**A scan over the biaxial strain in the (100) plane to reach a wanted volume per atom for Sr2SnO4 (I4/mmm)**

We want to find the biaxial strain in the (100) plane that brings the volume per atom of Sr2SnO4 (I4/mmm) to 15.354 Å³, give or take 0.050 Å³, using PBEsol in VASP 6.6.1. Runs can be done at -2.4, -1.2, 0, +1.2 and +2.4 %, but not at any setting in between or beyond.

A first calculation at 0 % yields 14.808 Å³.

Physics helps here: stretching a crystal usually gives it more volume. As the current value is too low, we move to +2.4 %. The result is 15.344 Å³.

That meets the target of 15.354 Å³. The search is complete after two runs.